Our aim is a band gap of 1.299 eV for TiSnS4 (I-4m2), within 0.002 eV, by choosing the pressure. We find the right setting through HSE06 calculations done with VASP. The crystal structures used here had been relaxed beforehand with PBE. We are restricted here to a fixed set of settings, namely 0, 1.5, 3 and 4.5 GPa.

A first run at 0 GPa gives a value of 1.302 eV.

Too high at the first, end-of-range setting. That leaves settings on one side only. The next, 3 GPa, gives 1.215 eV.

Since the target falls between the values at 0 GPa and 3 GPa, the next run is at 1.5 GPa, between these two settings. We obtain 1.298 eV.

That lies close enough to the target of 1.299 eV, and the search is complete after three runs.

An interpolation between the runs places 1.299 eV exactly at about 1.13 GPa.